We search 10 crystals of space group Fm-3m for one whose formation energy equals −2.61 eV/atom within 0.06 eV/atom. Each candidate requires a calculation with LDA, carried out in the unnamed code. The candidates and their known mean atomic mass are as follows.

```
candidate  mean atomic mass (u)
La2MnRuO6                    53
CaSiF6                       23
CaTiF6                       25
CaZrF6                       31
La2TiMnO6                    48
LiPt7                       172
La2MnCoO6                    49
CaSnF6                       34
La2TiVO6                     47
CaHfF6                       42
```

In earlier results for crystals of space group Fm-3m, the mean atomic mass and the formation energy mostly rise together: a higher mean atomic mass goes with a higher formation energy. This is used to select the next candidate. The calculation for La2MnCoO6, the first candidate, yields −2.79 eV/atom. The result falls short of the target. The next candidate therefore has a higher mean atomic mass: La2MnRuO6 (53 u), which gives −2.63 eV/atom. The result falls within the tolerance, and the search among the crystals stops here after two runs.